The aim here is to find the share of Sc replaced by Mg at which Sc (hcp) attains a volume per atom of 23.602 Å³, to within 0.070 Å³. The answer comes from calculations with MACE-MPA-0, run in MACE 0.3.16. Calculations are available only at the following settings: 0, 25, 50, 75 and 100 %.

Starting at 50 % gives a value of 23.763 Å³. The result is too high. To learn which way the value moves, a second calculation is made at 25 %, which returns 24.161 Å³. The change was in the wrong direction, and the next calculation is placed on the other side, at 75 %. The result is 23.419 Å³. The search ended without a match. The target of 23.602 Å³ falls between the results for the adjacent settings 50 % and 75 %, but both miss it by more than the tolerance allows. The nearest result came from 50 %, with 23.763 Å³. Interpolating linearly between the two suggests the target would be reached at about 62 %.